## Finding the biaxial strain in the (001) plane that gives LuNi2Si2 (I4/mmm) a target volume per atom

At which biaxial strain in the (001) plane does the volume per atom of LuNi2Si2 (I4/mmm) reach 13.95 Å³, within 0.02 Å³? We answer this with PBEsol calculations in VASP. The available settings are -3, -2, -1 and 0 %. No other settings can be run.

The search begins at 0 %, which gives 14.11 Å³. The current result is too high. It is known that stretching a crystal usually gives it more volume. This points to -2 %, which gives 13.83 Å³.

A linear estimate from the last two runs puts the target near -1.1 %. We run at -1 %, the closest setting, and get 13.96 Å³. The target is met within the tolerance, and the search is complete.

All runs described above are listed here in order.

| strain (%) | volume per atom (Å³) |
|---|---|
| 0 | 14.11 |
| -2 | 13.83 |
| -1 | 13.96 |